The task is to find the pressure at which the lattice parameter b of ScTa2AlO8 (P2) reaches 5.500 Å, within 0.006 Å. PBEsol calculations in VASP provide the answer. The available runs cover 0, 4, 8 and 12 GPa and no settings in between.

At 0 GPa, the first run yields 5.585 Å. The current result is too high, and pressure usually shortens the lattice parameters. The search therefore tries 4 GPa next and obtains 5.544 Å. A straight line through the last two runs reaches the target at about 8.3 GPa. The nearest available setting is 8 GPa, which gives 5.502 Å. That meets the target of 5.500 Å within the tolerance, and the search stops.

The table below lists every run described above, in the order we made them.

```
pressure (GPa)  b (Å)
0               5.585
4               5.544
8               5.502
```